The biaxial strain in the (0001) plane required for a chosen minimum direct gap in Sr2NCl (R-3m)

In this exercise, the biaxial strain in the (0001) plane is varied until the minimum direct gap of Sr2NCl (R-3m) equals 1.87 eV within 0.01 eV. The values are calculated with PBE using VASP. Runs may be carried out at -4.5, -3, -1.5 and 0 %, and at no other settings.

A first calculation at -1.5 % gives a value of 1.91 eV. The value exceeds the target, but one run does not tell us which way to proceed. We therefore try 0 %, which gives 1.94 eV. Drawing a straight line through the two most recent points, we expect the target at roughly -3.5 %. The closest setting we can use is -3 %. It gives 1.87 eV. This lies within the tolerance of the target, and the search ends here after three runs.